# Finding the strain along a shortest lattice vector under uniaxial stress at which W2MoS6 (single layer) reaches a target band gap

For W2MoS6 (single layer), which strain along a shortest lattice vector under uniaxial stress brings the band gap to 1.81 eV, within 0.02 eV? We calculate it with PBEsol, using VASP 6.6.1. Any run has to use one of 0, +1.2, +2.4 and +4.8 %. Settings in between are not available.

The first calculation is at +4.8 %, and it gives 1.50 eV. The first run used a setting at the end of the range. Its result was too low. Only settings on one side remain. The next run uses +2.4 %. It gives 1.74 eV.

Fit a straight line to the last two results and the target lands at roughly +1.7 %. At +1.2 %, the nearest setting, we get 1.80 eV. That is inside the tolerance. No further runs are needed.